Calculations with LDA in GPAW are used to find the biaxial strain in the (0001) plane that brings the mean nearest-neighbour distance of AlGaSbAs (R3m) to 2.4942 Å, within 0.0010 Å. Calculations are available only at the following settings: 0, +0.8, +1.6 and +2.4 %.

A first run is made at +0.8 %. It gives 2.5007 Å. The value so far is too high. Since stretching a crystal usually moves its atoms apart, the next run uses 0 %, which gives 2.4940 Å.

With this value inside the tolerance, the search is complete after two runs. By interpolation, the setting for exactly 2.4942 Å is about +0.024 %.